Our candidates are 8 silver-doped crystals. The goal is a change in volume per atom of -1.1 %, within 0.2 %. Each calculation uses PBEsol in VASP and covers one crystal.

First, the distance to the site's neighbours of every candidate. Earlier calculations give these values:

<table>
<tr><th>candidate</th><th>crystal structure</th><th>defect</th><th>mean distance to neighbours (Å)</th></tr>
<tr><td>MgPb2Te2Se</td><td>P3m1</td><td>Ag-doped, cell of 24 atoms</td><td>3.02</td></tr>
<tr><td>Na2CaOF2</td><td>P4/mmm</td><td>Ag-doped, +1% biaxial strain in the (001) plane, cell of 24 atoms</td><td>2.33</td></tr>
<tr><td>BaNiO3</td><td>P6_3mc</td><td>Ag-doped, cell of 30 atoms</td><td>2.08</td></tr>
<tr><td>MgIn2</td><td>I4/mmm</td><td>Ag-doped, cell of 27 atoms</td><td>3.14</td></tr>
<tr><td>Cd2HgTe3</td><td>P3m1</td><td>Ag-doped, cell of 24 atoms</td><td>2.72</td></tr>
<tr><td>MgCd3O4</td><td>Amm2</td><td>Ag-doped, cell of 32 atoms</td><td>2.22</td></tr>
<tr><td>Si3GeO8</td><td>Cmmm</td><td>Ag-doped, cell of 24 atoms</td><td>2.00</td></tr>
<tr><td>Zn2BeCd3S6</td><td>P3m1</td><td>Ag-doped, cell of 36 atoms</td><td>2.44</td></tr>
</table>

We can lean on earlier results for silver-doped crystals. In those, crystals with a larger distance to the site's neighbours mostly had a smaller change in volume per atom. The choice follows this trend.

1. Our first calculation is for Ag-doped Cd2HgTe3. It gives -1.5 %.
2. Too low. The next candidate should have a smaller distance to the site's neighbours. We choose Ag-doped Zn2BeCd3S6, whose distance to the site's neighbours is 2.44 Å, and get -1.0 %.

That is close enough to -1.1 %. This crystal is the one we wanted.